The question here is which of the 9 crystals of space group Aea2 comes to a mean nearest-neighbour distance of 1.43 Å, to within 0.03 Å. Calculations are done one candidate at a time, with rev-vdW-DF2 in VASP. For reference, the mean atomic mass of every candidate is given below.

\begin{tabular}{lr}
\hline
candidate & mean atomic mass (u) \\
\hline
SeO2 & 37.0 \\
SBr & 56.0 \\
SO2 & 21.4 \\
SeBr & 79.4 \\
TeO2 & 53.2 \\
SCl & 33.8 \\
TeI & 127.2 \\
SeI & 102.9 \\
SI & 79.5 \\
\hline
\end{tabular}

Earlier results for crystals of space group Aea2 show that those with a higher mean atomic mass mostly have a larger mean nearest-neighbour distance, and this guided the choice of candidates.

The first candidate is SI, with a mean nearest-neighbour distance of 2.26 Å. As the result exceeds the target, the next candidate has a lower mean atomic mass. SO2 (21.4 u) yields 1.45 Å. As this is close enough to the target of 1.43 Å, no further crystals were examined.